Here is a search problem. Which of these 9 crystals that contain magnesium has a density of 3.50 g/cm³ to within 0.09 g/cm³? We answer it with VASP 6.6.1 at the PBE level, one candidate after another. The candidates and their known mean atomic mass are as follows.

```
candidate            mean atomic mass (u)
MgGeSe3 (R-3c)                         67
MgBe2Te2O (P4mm)                       52
MgC2 (CdI2 type)                       16
MgAl2Cl2 (C2/m)                        30
MgO3 (P6_3/mmc)                        18
MgO (I4mm)                             20
MgS (Cc)                               28
Mg2AlCoC6N6 (Fm-3m)                    18
Mg3H2 (R-3c)                           15
```

Earlier results for crystals that contain magnesium show that those with a higher mean atomic mass mostly have a higher density. We use this to guide the choice.

Our first calculation is for MgC2, and it gives a density of 3.16 g/cm³. Being below the target, the result points to a higher mean atomic mass. For MgO (mean atomic mass 20 u), the calculation gave 3.48 g/cm³. This crystal fits the target, and the search is done.